# Screening crystals that contain hafnium for a target maximum zone-centre phonon frequency without LO shift

Task: find which of 12 crystals that contain hafnium has a maximum zone-centre phonon frequency without LO shift of 537.9 cm⁻¹, within 10.0 cm⁻¹. The maximum zone-centre phonon frequency without LO shift is calculated for one candidate at a time with PET-OMat-S in UPET 0.3.1. Earlier calculations give the volume per atom of each candidate:

| candidate | volume per atom (Å³) |
|---|---|
| Hf3Ti2WN6 (Pm) | 10.78 |
| LaHfCoAu (Amm2) | 21.19 |
| Ba3Mg2Hf3Bi10 (Amm2) | 30.93 |
| ZrHfSiGe (Pmmm) | 18.61 |
| Zr2HfAl (Heusler) | 20.97 |
| HfW2N (Cmmm) | 14.74 |
| ZrHfN2 (P4/mmm) | 11.89 |
| HfVN2 (P4/mmm) | 10.52 |
| Cs2BaHfS4 (P-3m1) | 31.16 |
| Zr2HfCrF12 (R-3m) | 18.35 |
| HfCoSi (half-Heusler) | 16.11 |
| HfZnN2 (I4_1/amd) | 11.60 |

Among crystals that contain hafnium, earlier results show that a larger volume per atom mostly goes with a lower maximum zone-centre phonon frequency without LO shift. This guides the choice of candidates.

Starting with LaHfCoAu, the result is 152.1 cm⁻¹.

To raise the result, HfVN2 is tried, with a smaller volume per atom of 10.52 Å³. It gives 534.6 cm⁻¹.

The search stops here, since this crystal matches 537.9 cm⁻¹.